We search 12 crystals of space group Pmm2 that contain selenium for a band gap of 1.276 eV, within 0.090 eV. Candidates are calculated one by one with HSE06 in VASP. Before these calculations, each structure was relaxed with PBEsol. The table gives the known mean atomic mass of each candidate.

```
candidate      mean atomic mass (u)
ZnHgSeS                        94.3
Pb2SeS                        131.4
Pb4Se3S                       137.2
Zn2BeHgTe2Se2                  94.2
Zn3CdTe3Se                     96.3
Be3CdTe3Se                     75.2
MgZnTeSe                       74.1
Mg3CdTe3Se                     80.9
MgHgTeSe                      107.9
CuAg2SbSe4                     89.6
MgCdTeSe                       85.8
MgCdSeS                        61.9
```

For crystals of space group Pmm2 that contain selenium, earlier results show that a higher mean atomic mass mostly goes with a smaller band gap. This guides the choice.

Starting with Pb2SeS, we obtain 0.566 eV. This lies below the target. We move to a lower mean atomic mass and pick MgHgTeSe (107.9 u). It gives 1.240 eV. That matches the target of 1.276 eV. The search ends here.